### Targeting a prescribed strain normal to the plane of Nb2BiSbS4 (P-3m1) via the biaxial strain in the (0001) plane

The target is a strain normal to the plane of 0.145 % ± 0.030 % for Nb2BiSbS4 (P-3m1). The biaxial strain in the (0001) plane is varied and each setting is evaluated with PBE in GPAW 26.7.0. Calculations are available only at the following settings: -1, -0.5, +0.5 and +1 %.

The first setting, +1 %, yields -0.310 %.

The current value is too low. Since a crystal that is stretched in a plane usually gets thinner across it, the next run uses -0.5 % and gives 0.160 %.

This agrees with the target within the tolerance. The search ends after two runs.

By interpolation, the setting for a value of exactly 0.145 % is approximately -0.452 %.